Here the search runs over crystals, not settings: 12 crystals of space group P3m1 that contain selenium, each calculated in turn with PBE in the unnamed code, until one has a volume per atom of 29.9 Å³ within 0.5 Å³. The mean atomic mass of every candidate is already known:

```
candidate  mean atomic mass (u)
Cd3SeS2                    80.1
Cd3Te2Se                  111.9
GaInSeS4                   56.0
Be3Se2O                    33.5
Nb2PtSe5                   97.0
Cd4SeS3                    78.1
Cd4Se3S                    89.8
Zn2CdSe3                   80.0
Zn2BeSe3                   62.8
ZnBe5Se6                   48.7
Mg5CdSe6                   59.0
Cd5HgSe6                  103.0
```

Earlier results for crystals of space group P3m1 that contain selenium show that those with a higher mean atomic mass mostly have a larger volume per atom. We use this to guide the choice. We start with GaInSeS4. Its volume per atom comes out as 28.6 Å³. Since the value is too low, the next candidate has a higher mean atomic mass: Zn2BeSe3 with 62.8 u, giving 21.5 Å³. This is a step in the wrong direction: Zn2BeSe3 breaks the rule of thumb. More than mean atomic mass matters here, and we keep looking. Since the value is too low, the next candidate has a higher mean atomic mass: Nb2PtSe5 with 97.0 u, giving 22.9 Å³. Too low. We pick a crystal with a higher mean atomic mass, Cd3Te2Se (111.9 u), and get 34.0 Å³. From the last two results, a linear estimate gives a mean atomic mass of about 106.4 u. We take Cd5HgSe6, the nearest remaining crystal at 103.0 u, and get 29.9 Å³. This is the crystal we were looking for.